We search 15 crystals of four elements for a volume per atom of 21.3 Å³. The tolerance is 0.7 Å³. Candidates are calculated one after the other with PBEsol in VASP 6.6.1.

We already know the mean atomic mass of all candidates. The table shows it.

```json
[
  {"candidate": "Al2Ga2AsN3 (Fmm2)", "mean atomic mass (u)": 39},
  {"candidate": "LaNiBN (P4/nmm)", "mean atomic mass (u)": 56},
  {"candidate": "La2AgSi3Ge3 (Amm2)", "mean atomic mass (u)": 76},
  {"candidate": "ZnCu2GeTe4 (Aem2)", "mean atomic mass (u)": 97},
  {"candidate": "K2GaInCl6 (Fm-3m)", "mean atomic mass (u)": 48},
  {"candidate": "Co2AuBiO4 (C2/m)", "mean atomic mass (u)": 73},
  {"candidate": "ZnBe3SeO3 (Pm)", "mean atomic mass (u)": 27},
  {"candidate": "SrCaPb2O6 (P4/mmm)", "mean atomic mass (u)": 64},
  {"candidate": "Cd2PbTe2Se (Imm2)", "mean atomic mass (u)": 128},
  {"candidate": "ZnCd4HgS6 (Pm)", "mean atomic mass (u)": 76},
  {"candidate": "KNa2TlF6 (Fm-3m)", "mean atomic mass (u)": 40},
  {"candidate": "Y2AlIn2N5 (R-3m)", "mean atomic mass (u)": 50},
  {"candidate": "ScIn2Cu3O6 (P-3m1)", "mean atomic mass (u)": 47},
  {"candidate": "Al2B2SbAs3 (Cm)", "mean atomic mass (u)": 53},
  {"candidate": "GaIn6BN8 (P-42m)", "mean atomic mass (u)": 55}
]
```

In earlier results for crystals of four elements, a larger volume per atom mostly comes with a higher mean atomic mass. Candidates are chosen with this in mind.

The search begins with LaNiBN, which gives 12.6 Å³. Since this is too low, a crystal with a higher mean atomic mass is taken next: La2AgSi3Ge3, with a mean atomic mass of 76 u, which gives 21.0 Å³. The tolerance is met. The search is complete after two runs.